One of 12 crystals of space group P-3m1 that contain platinum is to be identified whose maximum atomic spin moment comes to 0.68 μB, within 0.09 μB. The candidates are calculated in turn with PBEsol in VASP 6.6.1. From earlier calculations, the density of states near the Fermi level of the candidates is as follows.

```
candidate,DOS within 0.2 eV of the Fermi level (states/eV per atom)
Fe5Pt,1.13
Ni2Pt,1.58
VPtTe4,0.62
CrPtTe2,0.65
Co3Pt2,0.96
Fe2Co3Pt,0.87
Fe3Co2Pt,1.05
Fe2Pt,1.11
NiPt,1.89
Ni5Pt,1.64
Mn3Fe2Pt,0.83
CrPtTe4,0.30
```

Earlier results for crystals of space group P-3m1 that contain platinum show that those with a higher density of states near the Fermi level mostly have a smaller maximum atomic spin moment. This guides the choice of the next candidate. CrPtTe2 is calculated first and gives 3.01 μB. This is too high, so a crystal with a higher density of states near the Fermi level is taken next: Ni5Pt, with a density of states near the Fermi level of 1.64 states/eV per atom. It gives 0.67 μB. The crystal sought has thereby been found, after two runs in total.